Rigid-ion Morse calculations in LAMMPS 22 Jul 2025 are used to find the share of Ti replaced by Ge at which the lattice parameter a of TiO2 (P6_222) equals 5.4286 Å to within 0.0100 Å. Runs are available at 0, 33.3, 66.7 and 100 % and at no other settings.

We begin at 66.7 % and obtain 5.4868 Å. The result is too high, but a single run says nothing about which way to go. A second run at 33.3 % gives 5.5861 Å. The linear estimate from the last two runs is about 86 %. The nearest setting we can use is 100 %, and it gives 5.4314 Å. This is within the tolerance, so the search is complete.

The following table gathers the runs described above, kept in the order in which they were done.

```
share replaced (%),a (Å)
66.7,5.4868
33.3,5.5861
100,5.4314
```